# Effective hole mass of Sn2Se3S (P-3m1) as a function of biaxial strain in the (0001) plane

Task: find the biaxial strain in the (0001) plane that brings the effective hole mass of Sn2Se3S (P-3m1) to 0.59 mₑ (tolerance 0.02 mₑ). Method: LDA, program: GPAW. The crystal structures had been relaxed with r2SCAN+D3(BJ) beforehand. The set of settings for which results can be obtained is limited to -1, -0.5, 0, +0.5 and +1 %.

Starting at +1 % gives 0.84 mₑ.

The first run used a setting at one end of the range, and its value was too high. Only settings on one side remain, so the next run uses 0 %. It gives 0.54 mₑ.

Since the target falls between the values at 0 % and +1 %, the run at +0.5 % comes next. The result is 0.59 mₑ.

The deviation from the target 0.59 mₑ is within the tolerance. The search ends here.